Finding the pressure that gives Ni4SiGe (P-6m2) a chosen density

The aim is to find the pressure that brings the density of Ni4SiGe (P-6m2) to 8.597 g/cm³, to within 0.020 g/cm³. Each run is a calculation with PET-MAD-S 1.6 in UPET. Calculations are available only at 0, 2.5, 5 and 7.5 GPa.

The search begins at 0 GPa, which gives 8.386 g/cm³.

So far the value is too low. It is known that pressure raises the density, and this points to 5 GPa as the next setting. The calculation there gives 8.600 g/cm³. The target is reached within the tolerance, and the search finishes here.